Which of the crystals of two elements reaches the wanted Debye temperature

This section follows a search through 12 crystals of two elements for a Debye temperature of 278.1 K, with a tolerance of 40.0 K, where each candidate was calculated in turn with LDA in CP2K.

Previous calculations supply the mean nearest-neighbour distance for all candidates, listed in the table that follows.

```
candidate    structure  mean nearest-neighbour distance (Å)
Ge5Pb            I-4m2                               2.4793
Si3Sn             C2/m                               2.3826
GeTe         rock salt                               2.9448
Si3N4            Fd-3m                               1.7950
ZrO2          fluorite                               2.1757
SbP3                Pm                               2.3570
CaGe2           P6_3mc                               2.6512
Mn3Fe       Cu3Au type                               2.4154
ZnP4            P2_1/c                               2.2238
SiC        zinc blende                               1.8704
SiC              P-6m2                               1.7443
BAs        zinc blende                               2.0484
```

Earlier results for crystals of two elements show that those with a larger mean nearest-neighbour distance mostly have a lower Debye temperature, and this guided the choice of candidates.

1. The first candidate is ZnP4, whose Debye temperature comes out as 425.8 K.
2. The value is too high, which points to a crystal with a larger mean nearest-neighbour distance, and Si3Sn, whose mean nearest-neighbour distance is 2.3826 Å, yields 438.9 K.
3. That Si3Sn moves the result away from the target shows that the mean nearest-neighbour distance is not the only factor at work, and the search carries on. To bring the value down, the search moves to a larger mean nearest-neighbour distance and takes Ge5Pb (2.4793 Å), which gives 282.0 K.

The value is close enough to 278.1 K to identify this crystal as the one sought, after three runs.